Screening crystals that contain lithium for a set effective hole mass

We search 14 crystals that contain lithium for an effective hole mass of 0.32 mₑ, allowing 0.04 mₑ either way. One candidate at a time, the effective hole mass is calculated with TASK in GPAW. The crystal structures had been relaxed beforehand with PBEsol.

From earlier calculations, we already know the minimum direct gap of each candidate. The table below lists these values.

```
candidate                   minimum direct gap (eV)
NaLiS2 (P3m1)                                   2.1
Li3N (P6/mmm)                                   2.1
LiPbBr3 (cubic perovskite)                      2.7
Li3P (P6_3/mmc)                                 3.2
KLiMgTe2 (I-4m2)                                4.1
LiNbS2 (P6_3/mmc)                               1.8
KLiHgTe2 (I-4m2)                                1.5
Li8TiO6 (R-3)                                   4.4
Li8HfO6 (R-3)                                   7.3
Li3Sb (P6_3/mmc)                                3.0
Li3N (P6_3/mmc)                                 3.5
Li3As (P6_3/mmc)                                3.2
LiHS (Pmc2_1)                                   4.9
KLiCdTe2 (I-4m2)                                2.8
```

When choosing among crystals that contain lithium, it helps that a larger minimum direct gap has mostly gone with a larger effective hole mass in earlier results for such crystals. We let this guide the search. The search opens with Li3N (P6/mmm), whose calculated effective hole mass is 1.32 mₑ. The value lies above the target, so we turn to KLiHgTe2, whose minimum direct gap of 1.5 eV is smaller. It comes out at 0.30 mₑ. This crystal matches the target of 0.32 mₑ, so the search ends after two runs.